Our goal is a crystal with an effective electron mass of 0.323 mₑ, within 0.030 mₑ, chosen from 13 crystals that contain zinc. The calculations use r2SCAN+D3(BJ) in VASP 6.6.1, and we run them for one candidate at a time.

The table below lists the minimum direct gap of each candidate, known from earlier calculations.

| candidate | structure | minimum direct gap (eV) |
|---|---|---|
| ZnSnO3 | R3m | 0.43 |
| ZnCdSn2O4 | P4mm | 1.36 |
| ZnSn7O8 | Pmm2 | 1.58 |
| ZnPS3 | C2/m | 2.88 |
| ZnH10C10N2Cl4 | P2_1/c | 2.45 |
| ZnCd2Cl6 | P-3m1 | 4.34 |
| ZnCdH4O4 | P2/m | 2.61 |
| ZnAl2O4 | spinel | 4.85 |
| ZnSnN2 | P2_1/c | 0.50 |
| ZnSnTeSe | P-6m2 | 0.73 |
| ZnSiN2 | P3m1 | 1.23 |
| Zn3Bi2S2Cl8 | C2/m | 3.19 |
| MgZn2CdO4 | Amm2 | 1.16 |

Let us use what is already known about crystals that contain zinc. For these crystals, earlier results show that a larger minimum direct gap mostly comes with a larger effective electron mass, and this helps us decide which candidate to try.

We begin the search with ZnAl2O4. The result is 0.372 mₑ. To bring the value down, a crystal with a smaller minimum direct gap is needed. ZnCd2Cl6, with a minimum direct gap of 4.34 eV, gives 0.381 mₑ. The result for ZnCd2Cl6 does not follow the rule of thumb and moves away from the target. So we should not rely on the minimum direct gap alone. The search continues. Since the value exceeds the target, the next candidate should have a smaller minimum direct gap. The calculation for Zn3Bi2S2Cl8, whose minimum direct gap is 3.19 eV, gives 0.776 mₑ. The result for Zn3Bi2S2Cl8 moved away from the target, against the rule of thumb. So the minimum direct gap is not all that matters here. We continue the search. Since the value exceeds the target, the next candidate should have a smaller minimum direct gap. The calculation for ZnCdH4O4, whose minimum direct gap is 2.61 eV, gives 0.343 mₑ. This matches the target of 0.323 mₑ, so this crystal is the one we were looking for. The search took four runs.